Finding the pressure that gives Pt2SiGe (Pmn2_1) a target volume per atom

This page tracks a search for the pressure that brings the volume per atom of Pt2SiGe (Pmn2_1) to 14.2 Å³ within 0.1 Å³, with each run done in GPAW 26.7.0 at the PBEsol level. The settings open to us are 0, 5, 10 and 20 GPa, and no runs are possible in between.

The search begins at 0 GPa, where the value is 15.6 Å³.

Our current value is too high. Physics points the way here: pressure lowers the volume per atom. Following that, we moved to 5 GPa and obtained 15.2 Å³.

The linear estimate from the last two runs is about 17.5 GPa. The closest setting we can use is 20 GPa, which yields 14.2 Å³.

That meets the target: at 20 GPa the value is 14.2 Å³, after three runs in total.